Solving for the pressure at which CaH2 (fluorite) reaches a target mean nearest-neighbour distance

We seek the pressure at which CaH2 (fluorite) has a mean nearest-neighbour distance of 2.3032 Å, within 0.0030 Å. The calculations use vdW-DF-C09 in SIESTA. Only the following settings can be computed: 0, 1.5, 3 and 4.5 GPa.

We start at 0 GPa. The result is 2.3294 Å.

The value so far is too high. We know that pressure usually brings the atoms closer together. The next setting is therefore 1.5 GPa. It gives 2.3040 Å.

The target of 2.3032 Å is met within the tolerance. The search stops here.